How the pressure sets the mean nearest-neighbour distance of ZrPbN2 (P3m1)

Using the unnamed code with r2SCAN+rVV10, we search for the pressure at which the mean nearest-neighbour distance of ZrPbN2 (P3m1) equals 2.1119 Å to within 0.0010 Å. We are restricted here to a fixed set of settings, namely 0, 1.5, 3, 4.5 and 6 GPa.

We begin at 0 GPa, which gives 2.1304 Å.

The result is too high. Physics helps with the next choice here: pressure usually brings the atoms closer together. Following this, we move to 3 GPa, which gives 2.1175 Å.

A straight line through the last two runs reaches the target at about 4.3 GPa. The nearest setting available is 4.5 GPa, which gives 2.1116 Å.

This is within the tolerance, so the search ends here.